# The strain along [010] under uniaxial stress needed for a given uniaxial stress of Hf4CoCu (C2/m)

Calculations with MACE-MPA-0 in MACE are used to find at which strain along [010] under uniaxial stress the uniaxial stress of Hf4CoCu (C2/m) equals -1.1 GPa, within 0.2 GPa. Calculations are available only at -1.5, -0.75, +0.75 and +1.5 %.

The first run, at +0.75 %, gives 1.1 GPa.

The value found up to this point is too high. More stretching needs more tensile stress, so the search moves to -0.75 %, where the result is -1.1 GPa.

The result is within the tolerance, and with that the search is complete after two runs.